### Matching a wanted mean nearest-neighbour distance within a set of crystals that contain oxygen

We looked for a crystal with a mean nearest-neighbour distance of 2.13 Å, within 0.02 Å, among 14 crystals that contain oxygen. Each candidate was calculated in turn with PET-OMat-S in UPET.

Already known for all candidates was the mean atomic mass, as shown in the following table.

```
candidate              mean atomic mass (u)
Zr2HfO6 (I4/mmm)                       50.8
Y2Ti2O7 (Fd-3m)                        35.0
Ba2LaTaO6 (R-3)                        69.1
MgPb2TeO6 (Fm-3m)                      66.2
CdO (P4_2/mnm)                         64.2
CaTaFePbO6 (F-43m)                     58.0
Zn2Re2O7 (Fd-3m)                       55.9
SrCaHf2O6 (P4/mmm)                     58.1
Lu2YAlO6 (R32)                         56.2
In2Si2O7 (C2/m)                        36.2
Al2O3 (Fdd2)                           20.4
KYTaBiO6 (P4mm)                        61.4
BaLaCuBO5 (P4bm)                       47.8
Ca4Mn2Al2O11 (P4/mmm)                  26.3
```

Previous results had indicated that, among crystals that contain oxygen, a higher mean atomic mass usually meant a larger mean nearest-neighbour distance, and candidates were chosen with this in view.

Starting with Y2Ti2O7, the calculation gave 2.03 Å.

The result fell short of the target, and a candidate with a higher mean atomic mass was chosen, BaLaCuBO5 at 47.8 u. This gave 1.87 Å.

The result for BaLaCuBO5 moved away from the target, against the rule of thumb, so the mean atomic mass was not all that counted. The search went on. Since the result was too low, the search moved to Ba2LaTaO6, a crystal with a higher mean atomic mass of 69.1 u. Its value was 2.21 Å.

By a linear estimate through the last two results, the target lay at a mean atomic mass of about 64.1 u. Of those not yet calculated, CdO, at 64.2 u, came closest. It gave 2.20 Å.

The result exceeded the target, and a candidate with a lower mean atomic mass was chosen, CaTaFePbO6 at 58.0 u. This gave 2.14 Å.

This result met the target of 2.13 Å within the tolerance, so the crystal sought had been identified after five runs.